Question: which of the 16 films with (10-11) faces has an ionisation energy of 7.05 eV, within 0.20 eV? I calculate the ionisation energy with PBE in VASP, one candidate at a time.

Earlier calculations give the following band gap for the candidates:

\begin{tabular}{lrrr}
\hline
candidate & crystal structure & film & band gap (eV) \\
\hline
Al4C3(10-11) & R-3m & 8.7 Å & 1.444 \\
MgAl2C2(10-11) & P-3m1 & 7.9 Å & 1.434 \\
Rb2O(10-11) & R-3m & 10.9 Å & 0.306 \\
BaAg2S2(10-11) & P-3m1 & 13.5 Å & 0.925 \\
Li2Nb2SO5(10-11) & – & 9 Å, S at the surface & 2.466 \\
Al2O3(10-11) & R-3c & 9.9 Å & 3.625 \\
ZnSnO3(10-11) & R-3 & 8.9 Å & 1.197 \\
CaZn2As2(10-11) & P-3m1 & 9.7 Å & 0.774 \\
Li2HfN2(10-11) & P-3m1 & 5.0 Å & 1.460 \\
NaNbO3(10-11) & R-3 & 13.4 Å & 3.836 \\
In2S3(10-11) & R-3c & 8.2 Å & 1.432 \\
Hf2P2S(10-11) & P-3m1 & 6.2 Å & 0.456 \\
Li6TeO6(10-11) & R-3 & 15.0 Å & 2.713 \\
Ca2MgZn3Sb4(10-11) & – & 14 Å, Mg at the surface & 0.457 \\
CaZn2Sb2(10-11) & P-3m1 & 6.9 Å & 0.554 \\
Sb(10-11) & R-3m & 3.6 Å & 0.266 \\
\hline
\end{tabular}

My choice follows earlier results for films with (10-11) faces, in which a larger band gap mostly came with a higher ionisation energy.

The first crystal I calculate is BaAg2S2(10-11), with an ionisation energy of 4.79 eV.

Below target, so I go to Li2Nb2SO5(10-11), with a larger band gap of 2.466 eV, and get 6.97 eV.

That is the one. I stop here.